# A search among crystals that contain indium for a prescribed volume per atom

Among 12 crystals that contain indium, a crystal is sought whose volume per atom equals 15.0 Å³ to within 0.7 Å³. Candidates are calculated one after the other with PBEsol in the unnamed plane-wave code. The mean atomic mass of each candidate is already known and is listed below.

```
candidate             mean atomic mass (u)
Sc2Al2Ga2InN7 (Imm2)                 35.44
GaInAu2O4 (C2/m)                     80.31
AlGaInAs3 (Imm2)                     72.72
MgIn2 (Cmmm)                         84.65
ScAl6InN8 (Cm)                       27.11
Al2In4SbAs4P (P1)                    80.47
GaIn5As2P4 (P1)                      76.46
In3AgAs2Se2 (P-4m2)                  95.01
Mg4Al3InP4O20 (P1)                   23.03
In6Pt (P4/mmm)                      126.29
Li4In2CoAu (R3m)                     64.16
AlInSbAs (P3m1)                      84.62
```

Within crystals that contain indium, earlier results show a larger volume per atom mostly accompanying a higher mean atomic mass, which guides the selection.

1. The first crystal calculated is Mg4Al3InP4O20, with the result 12.9 Å³.
2. Since the value is too low, a candidate with a higher mean atomic mass follows, namely Sc2Al2Ga2InN7 with 35.44 u. The calculation gives 10.2 Å³.
3. Contrary to expectation from the rule of thumb, the result for Sc2Al2Ga2InN7 moved away from the target. The mean atomic mass is thus only a partial guide, and the search goes on. With the value too low, Li4In2CoAu is chosen next for its higher mean atomic mass of 64.16 u. Its result is 15.4 Å³.

Having reached the target after three runs, the search ends with this crystal.